Among 16 films with (111) faces, the aim is one with a surface energy of 0.786 J/m², within 0.070 J/m². Candidates are calculated one after another with PBE in VASP.

The mean nearest-neighbour distance for each candidate, from earlier calculations:

| candidate | crystal structure | film | mean nearest-neighbour distance (Å) |
|---|---|---|---|
| GdTl3(111) | Cu3Au type | 5.5 Å | 3.1805 |
| Be2B(111) | antifluorite | 15.8 Å | 1.9489 |
| Cu2O(111) | Pn-3m | 9.9 Å | 1.8594 |
| In(111) | bcc | 5.5 Å | 3.1928 |
| Ni(111) | fcc | 10.2 Å | 2.4697 |
| AuBi2(111) | fluorite | 8.2 Å | 3.0366 |
| Mo(111) | bcc | 5.4 Å | 2.5246 |
| Al(111) | fcc | 7.0 Å | 2.8507 |
| ScPt3(111) | Cu3Au type | 6.9 Å | 2.7972 |
| Fe3Ni(111) | Cu3Au type | 4.1 Å | 2.5011 |
| InAg3(111) | Cu3Au type | 4.9 Å | 2.9906 |
| Ni3Pt(111) | Cu3Au type | 4.2 Å | 2.5147 |
| Rh(111) | fcc | 15.3 Å | 2.6793 |
| LiZn(111) | Fd-3m | 3.6 Å | 2.5712 |
| MnPt3(111) | Cu3Au type | 6.8 Å | 2.7497 |
| Pd(111) | fcc | 15.9 Å | 2.7831 |

In earlier results for films with (111) faces, the surface energy was mostly lower where the mean nearest-neighbour distance was larger. I took this as the guide for the search.

The first candidate is Ni(111), with a surface energy of 1.913 J/m².

That is too high, so the next candidate has a larger mean nearest-neighbour distance: AuBi2(111), at 3.0366 Å. It gives 0.408 J/m².

A straight line through the last two results puts the target at a mean nearest-neighbour distance of about 2.8942 Å. Of those left, Al(111) comes nearest (2.8507 Å), and it gives 0.781 J/m².

So this crystal is the one that was wanted, and no further candidates need to be checked.